NaInS2 (R-3m): setting the bulk modulus by changing the share of Na replaced by Ag

The target is a bulk modulus of 68 GPa for NaInS2 (R-3m), with a tolerance of 2 GPa. The share of Na replaced by Ag is varied, and each setting is calculated with PBEsol in the unnamed code. Only the values 0, 33.3, 66.7 and 100 % can be sampled in the calculations.

The first run, at 33.3 %, gives 60 GPa. This is too low. One run does not show which way to go, so a second run is made at 100 %. It gives 83 GPa.

The last two runs, joined by a straight line, point to about 56 %. At 66.7 %, the nearest available setting, the result is 69 GPa. This value is close enough to the target. The search is complete after three runs.